The aim is to find the biaxial strain in the (001) plane at which the density of Si2Ge (C2/m) reaches 3.338 g/cm³, within 0.010 g/cm³. Calculations with PW91 in SIESTA answer this. Calculations could be carried out at -3, -1.5, 0, +1.5 and +3 % and at no other settings.

A first calculation at 0 % returns 3.273 g/cm³. The value obtained so far is too low. Since stretching a crystal usually lowers its density, the search moves to −1.5 %. This run gives 3.342 g/cm³. The result falls within the tolerance. In total, the search took two runs. The exact target of 3.338 g/cm³ would lie at roughly −1.41 %, by interpolation between the runs.